At which pressure does the lattice parameter c of CdAuSb (P4/nmm) reach 5.547 Å, within 0.003 Å? This is determined by calculations with LDA in the unnamed plane-wave code. Only the settings 0, 1, 2, 3 and 4 GPa are available for calculation.

The search begins at 0 GPa, which gives 5.575 Å.
The value so far is too high. Since pressure usually shortens the lattice parameters, the next setting was taken on the side this indicates: 2 GPa, which gave 5.549 Å.
This is within the tolerance, and the search ends.